For Ta2C (CdI2 type), the biaxial strain in the (0001) plane is sought at which the minimum optical phonon frequency equals 121.8 cm⁻¹ to within 0.5 cm⁻¹. The runs are done with PBEsol in VASP 6.6.1. Runs are available only at -2.4, -1.2, 0, +1.2 and +2.4 %.

The search starts at 0 %, which gives 128.3 cm⁻¹. Since the value is too high and its trend unknown, the next run goes to −2.4 % and gives 131.8 cm⁻¹. The direction was wrong. On the other side, at +2.4 %, the result is 122.0 cm⁻¹. This is within the tolerance. The search ends after three runs.